For Cr6IrRuN2 (P4/mmm), we searched for the biaxial strain in the (001) plane yielding a mean nearest-neighbour distance of 2.060 Å within 0.001 Å, with each run calculated at the MACE-MPA-0 level in MACE. Runs can be carried out only at 0, +1, +2 and +3 %, with no intermediate settings.

The search starts at 0 % with a result of 2.047 Å. So far the value is too low. It is known that stretching a crystal usually moves its atoms apart, and the search therefore continues with +1 %, for which we obtain 2.051 Å.

The linear estimate based on the last two runs is about +3.2 %, and the closest setting that can be used, +3 %, gives 2.060 Å. With this result inside the tolerance, the search stops, having taken three runs in total.